## ZnIn2O4 (spinel): the strain along [111] under uniaxial stress that gives a chosen volume per atom

For ZnIn2O4 (spinel), the strain along [111] under uniaxial stress is sought at which the volume per atom equals 13.19 Å³ to within 0.01 Å³. The runs use PBE in VASP. Calculations can be done at -1, 0, +1 and +2 % and at no other setting.

The search begins at 0 %, with a result of 13.25 Å³. It is known that stretching a crystal usually gives it more volume. With the current value too high, the search continues at −1 %, which yields 13.20 Å³. The result lies close enough to 13.19 Å³, so the search stops after two runs.